Here is how I found the strain along [001] under uniaxial stress at which ZnHgS2 (P2) has a band gap of 0.340 eV, to within 0.005 eV. All runs were done with PBEsol in VASP 6.6.1. I should add that I can only run the calculations at -2.4, -1.2, 0, +1.2 and +2.4 % and at nothing in between.

At -2.4 %, the first calculation came out at 0.378 eV.

Since the starting run sat at the extreme end of the range and its result was already too high, the search could only move the other way. I tried 0 % next and got 0.342 eV.

Since this lies within the tolerance, the search was complete after two runs.